The question considered here is at which strain along [11-20] under uniaxial stress the volume per atom of AlGaAsN (P3m1) reaches 16.185 Å³, to within 0.020 Å³. It is answered by calculations with PBEsol in VASP 6.6.1. Only the settings -1.2, 0, +1.2 and +2.4 % are accessible to calculation.

The search begins at 0 %, where the value obtained is 16.058 Å³. The next run uses +2.4 % and gives 16.223 Å³. This setting was chosen because the value so far was too low, and stretching a crystal usually gives it more volume. The target is bracketed by the runs at 0 % and +2.4 %. A run at the intermediate setting +1.2 % yields 16.135 Å³. Although the target of 16.185 Å³ is enclosed by the results for +1.2 % and +2.4 %, two neighbouring settings, both miss the tolerance. The best available setting is therefore +2.4 %, with 16.223 Å³. By linear interpolation, the target would be reached at about +1.9 %.